# A crystal with a given Young's modulus among crystals of space group Pmmm

Goal: a Young's modulus of 243.31 GPa, within 6.00 GPa, among 10 crystals of space group Pmmm. Candidates are calculated singly with MACE-MPA-0 in MACE. Before the search, the mean nearest-neighbour distance of each candidate is known from previous calculations, as listed below.

```
candidate	mean nearest-neighbour distance (Å)
HfSiGeSnO8	1.9406
MnFeNiPt	2.6293
Cd4Se3S	2.8131
TiVSi2	2.5597
TiNbAl2Co2Pt2	2.6174
Sc2ZrAs2SeS	2.6501
NiCu2Pd3Sn2	2.7268
Mn3In2Ru3C2	2.1787
Fe2CoNi2Pt3	2.6087
CoNiPdPt	2.6452
```

For crystals of space group Pmmm, earlier results link mean nearest-neighbour distance and Young's modulus: where the mean nearest-neighbour distance is larger, the Young's modulus is mostly lower. This trend guides the choice.

1. Starting with Fe2CoNi2Pt3, the Young's modulus comes out as 259.66 GPa.
2. Above the target: the next choice is Sc2ZrAs2SeS, with a larger mean nearest-neighbour distance of 2.6501 Å, giving 117.06 GPa.
3. This is too low, so the next candidate has a smaller mean nearest-neighbour distance: TiNbAl2Co2Pt2, at 2.6174 Å. It gives 180.07 GPa.

Outcome of the search: no crystal found. The guiding rule, applied to the data collected, narrows the mean nearest-neighbour distance of the wanted crystal to the range from 2.6087 Å to 2.6174 Å. No candidate left untried has a mean nearest-neighbour distance inside it. Closest so far: Fe2CoNi2Pt3, at 259.66 GPa.